Search over share of Si replaced by Al for the lattice parameter a of Si2GeC (P-4m2)

The question was at which share of Si replaced by Al the lattice parameter a of Si2GeC (P-4m2) reached 3.470 Å, within 0.003 Å. It was answered with r2SCAN calculations in VASP 6.6.1. Runs were available for 0, 6.25, 12.5 and 25 %, and only for these.

Starting at 12.5 %, the calculation returned 3.455 Å.
Since the result was too low and a single run gave no direction, a second run followed at 0 %. The result was 3.484 Å.
Taking a straight line through the previous two runs, the target lay at about 6.0 %. 6.25 % was the nearest setting available and gave 3.471 Å.
This lay close enough to 3.470 Å, and the search was ended after three runs.